We are looking for a band gap of 4.37 eV, within 0.10 eV, among 11 crystals that contain caesium. The band gap is calculated for one crystal at a time, with PBE0 in VASP. Before these calculations, the crystal structures had been relaxed with r2SCAN. The candidates and their known mean atomic mass are as follows.

| candidate | mean atomic mass (u) |
|---|---|
| Cs2SrV4O12 (P4/mmm) | 39 |
| Cs2CaV4O12 (P4/mmm) | 37 |
| Cs2GeSe3 (C2/m) | 96 |
| Cs2PtCl3F3 (Fmm2) | 69 |
| CsTaSe3 (P6_3mc) | 110 |
| CsSrCl3 (cubic perovskite) | 65 |
| Cs2PtH3F3 (Fmm2) | 58 |
| CsRbK2Nb4O12 (I4/mmm) | 43 |
| CsPbCl3 (cubic perovskite) | 89 |
| Cs2BaV4O12 (P4/mmm) | 42 |
| CsCuBr3 (C222_1) | 87 |

Among crystals that contain caesium, a higher mean atomic mass has mostly gone with a smaller band gap in earlier results, which tells us where to look.

We start with Cs2PtH3F3, which gives 4.68 eV. Too high a result points to a higher mean atomic mass, and CsSrCl3, at 65 u, is calculated next, yielding 7.09 eV. The value for CsSrCl3 went the wrong way. This shows that the mean atomic mass is only a rough guide. Since the result exceeds the target, the next candidate has a higher mean atomic mass. This is CsTaSe3 (110 u), which gives 1.45 eV. A linear estimate from the last two results suggests a mean atomic mass of roughly 87 u. We take CsCuBr3, whose mean atomic mass of 87 u is nearest, and get 1.24 eV. So CsCuBr3 did not behave as the rule of thumb predicts. The mean atomic mass does not tell the whole story, but we continue the search. Since the result is too low, Cs2PtCl3F3 comes next. Its mean atomic mass of 69 u is lower. The calculation gives 4.32 eV. So this crystal is the one we were looking for.